Target for this search: a band gap of 0.816 eV for Hf4Se3S5 (single layer), within 0.030 eV, set by choosing the biaxial strain in its plane. The runs are done with PBEsol in GPAW. Runs are possible only at the following settings: -2.4, -1.2, 0, +1.2 and +2.4 %.

A first run at +1.2 % comes out at 0.762 eV. Next comes +2.4 %, because the value is too low and one run alone does not tell which way to go. This gives 0.907 eV. At this point the search stops with no setting inside the tolerance. For the neighbours +1.2 % and +2.4 % the results enclose 0.816 eV, and the nearer one is +1.2 %, with 0.762 eV. Drawing a straight line between the two results gives about +1.6 % for the target.